### A target substitution energy among lead-doped crystals

A substitution energy of 2.418 eV, within 0.070 eV, is the target for a search among 11 lead-doped crystals. Each candidate is calculated in turn with PBE in GPAW.

For each candidate, the change in volume per atom has been obtained in earlier calculations. The values are as follows.

| candidate | crystal structure | defect | change in volume (%) |
|---|---|---|---|
| Al3CuRu | I4mm | Pb-doped, cell of 25 atoms | 3.91 |
| LuInAu2 | Heusler | Pb-doped, cell of 32 atoms | 0.91 |
| AlInCu2S4 | I-4 | Pb-doped, cell of 32 atoms | 5.47 |
| V3Al | Pm-3n | Pb-doped, cell of 32 atoms | 1.85 |
| GaInCu2S4 | I-4 | Pb-doped, cell of 32 atoms | 5.60 |
| In2CuAgTe4 | I-4 | Pb-doped, cell of 32 atoms | 1.20 |
| AlInAs2 | P-4m2 | Pb-doped, +3% biaxial strain in the (001) plane, cell of 32 atoms | 1.86 |
| SiSnC2 | R3m | Pb-doped, cell of 28 atoms | 3.63 |
| VCo2Sn | Heusler | Pb-doped, cell of 32 atoms | 0.68 |
| MoSiGe | I4mm | Pb-doped, cell of 27 atoms | 2.75 |
| Al4C3 | R-3m | Pb-doped, cell of 28 atoms | 4.75 |

The choice is guided by earlier results for lead-doped crystals, in which a larger change in volume per atom mostly came with a higher substitution energy.

The first candidate is Pb-doped In2CuAgTe4, with a calculated substitution energy of 0.769 eV. A larger change in volume per atom is sought because the last value is too low. The candidate Pb-doped Al3CuRu (3.91 %) is taken and gives 2.515 eV. A linear estimate from the last two results places the target at a change in volume per atom near 3.76 %. The closest remaining candidate is Pb-doped SiSnC2, at 3.63 %, which yields 2.572 eV. A step away from the target is seen for Pb-doped SiSnC2, against the rule of thumb. The change in volume per atom is thus not all that matters. The search is resumed. With the result too high, Pb-doped MoSiGe is calculated next, as its change in volume per atom of 2.75 % is smaller. The value obtained is 2.436 eV. This crystal is therefore the one sought, and the search ends after four runs.